Of 12 crystals of space group Cm that contain selenium, one with a formation energy of -0.4287 eV/atom, within 0.0300 eV/atom, is sought. Each candidate is calculated in turn with PET-OMat-S+D3(BJ) in UPET. Values of volume per atom from earlier calculations are as follows.

<table>
<tr><th>candidate</th><th>volume per atom (Å³)</th></tr>
<tr><td>Mg5PbTe2Se4</td><td>29.23</td></tr>
<tr><td>ZrHfSn4Se4S8</td><td>23.22</td></tr>
<tr><td>Bi2Sb4Te8Se</td><td>32.02</td></tr>
<tr><td>Sn4Se7S</td><td>25.40</td></tr>
<tr><td>In2SeS</td><td>27.78</td></tr>
<tr><td>GaIn3Te2Se2</td><td>31.34</td></tr>
<tr><td>AlGa2In3Se3S3</td><td>25.20</td></tr>
<tr><td>Al2TeSe</td><td>27.64</td></tr>
<tr><td>Sn5Se7S3</td><td>24.89</td></tr>
<tr><td>Cd3PbSe4</td><td>28.77</td></tr>
<tr><td>W4Se3S5</td><td>18.45</td></tr>
<tr><td>Sb2Te2Se</td><td>30.04</td></tr>
</table>

For crystals of space group Cm that contain selenium, earlier results indicate that volume per atom and formation energy mostly rise together: a larger volume per atom usually means a higher formation energy. The next candidate is picked on this basis. Run 1, GaIn3Te2Se2: -0.3712 eV/atom. Too high. Next candidate, smaller in volume per atom: Sb2Te2Se (30.04 Å³), with -0.1743 eV/atom. The result for Sb2Te2Se moved away from the target, against the rule of thumb. So volume per atom is not all that counts. The search continues. Since the last result is too high, the next candidate has a smaller volume per atom: Sn4Se7S, at 25.40 Å³, giving -0.3981 eV/atom. The last two results, joined by a straight line, place the target near a volume per atom of 24.77 Å³. Sn5Se7S3, with 24.89 Å³, comes nearest and gives -0.4228 eV/atom. This crystal is the one sought, and the search ends.